**Finding a crystal with a chosen minimum direct gap among crystals of space group R-3m**

We calculate the minimum direct gap of 15 crystals of space group R-3m one by one with PBEsol in GPAW 26.7.0 until one reaches 3.39 eV within 0.10 eV. Earlier calculations give the formation energy of each candidate, as the following table lists.

```
candidate   formation energy (eV/atom)
SrCaO2                          −2.883
MgPbS2                          −0.972
ScZn2Al3O8                      −2.718
RbIF2                           −1.877
B6As                            −0.167
HfSn3S8                         −0.689
BaHgTe2                         −0.762
K4TaGaCl12                      −1.655
Hf5GeN8                         −1.322
ZrCdN2                          −0.816
K4ZnP2                          −0.382
Zr3Hf3N8                        −1.676
Pb3P2O8                         −1.884
CsPt2S3                         −0.743
ScAlN2                          −1.636
```

For crystals of space group R-3m, earlier results link a higher formation energy to a mostly smaller minimum direct gap, and the search relies on this link.

1. The search starts at Hf5GeN8, whose minimum direct gap is 0.77 eV.
2. This is too low, so we turn to a crystal with a lower formation energy: ScZn2Al3O8, with −2.718 eV/atom, which gives 3.57 eV.
3. The value exceeds the target, so we move to Pb3P2O8, whose formation energy of −1.884 eV/atom is higher. It gives 3.40 eV.

This crystal meets the target of 3.39 eV, and the search stops.